At which pressure does the maximum zone-centre phonon frequency without LO shift of CoNi (P4/mmm) reach 288.4 cm⁻¹, within 2.0 cm⁻¹? Calculations with r2SCAN in VASP answer this. Calculations are available only at the following settings: 0, 5, 10 and 15 GPa.

A first calculation at 0 GPa yields 276.6 cm⁻¹. A value that is too low at the very edge of the range leaves only one side to search. Of the settings on that side, 5 GPa comes next. It gives 289.6 cm⁻¹. That is within the tolerance, and the search stops here. For completeness, interpolation between the runs gives about 4.54 GPa for exactly 288.4 cm⁻¹.